Problem: find the biaxial strain in the (001) plane at which the volume per atom of Nb3Si (I-4) reaches 17.043 Å³ within 0.030 Å³. The volume per atom is calculated with PBE in VASP 6.6.1. Only the settings -2.25, -1.5, -0.75 and 0 % can be computed.

Run 1: at 0 %, result 17.094 Å³. The setting -0.75 % is chosen next, since the value so far is too high and stretching a crystal usually gives it more volume. The calculation at -0.75 % gives 16.952 Å³. Between the neighbouring settings -0.75 % and 0 % the result passes 17.043 Å³, yet both results lie outside the tolerance. The best available setting is 0 %, giving 17.094 Å³. A linear estimate puts the target at roughly -0.27 %.